This search looks for the biaxial strain in the (001) plane that brings the volume per atom of CrW3Mo2N6 (C2/m) to 9.71 Å³ (tolerance 0.02 Å³). Calculations use MACE-MPA-0 in MACE 0.3.16. The available settings are limited to -1.2, 0, +1.2 and +2.4 %, and the answer must be sought among these.

Starting point +2.4 %, result 10.02 Å³.
With the value too high and knowing that stretching a crystal usually gives it more volume, we step over to +1.2 %. That run gives 9.88 Å³.
The linear estimate says about −0.3 %. We ran the nearest available setting, 0 %, and got 9.76 Å³.
The last step went the right way but not far enough, so we went on to −1.2 %. It gives 9.65 Å³.
Neither −1.2 % nor 0 % gets within the tolerance of the target, although 9.71 Å³ lies between their results and the two settings are neighbours. The nearer one is 0 %, with 9.76 Å³. A straight line through both results crosses 9.71 Å³ at about −0.5 %.